# Finding the biaxial strain in the (001) plane that gives Si7Sn (P-43m) the wanted strain normal to the plane

Using VASP 6.6.1 with MS2, we search for the biaxial strain in the (001) plane at which the strain normal to the plane of Si7Sn (P-43m) comes to -0.8 % within 0.1 %. Runs can be carried out at -1, -0.5, +0.5 and +1 % but not in between or beyond these settings.

At -0.5 %, the starting point, the result is 0.4 %.

It is well established that a crystal that is stretched in a plane usually gets thinner across it. With the current value too high, the sensible next choice is +1 %, and it yields -0.8 %.

This meets the tolerance, and the search ends here, having taken two runs in total.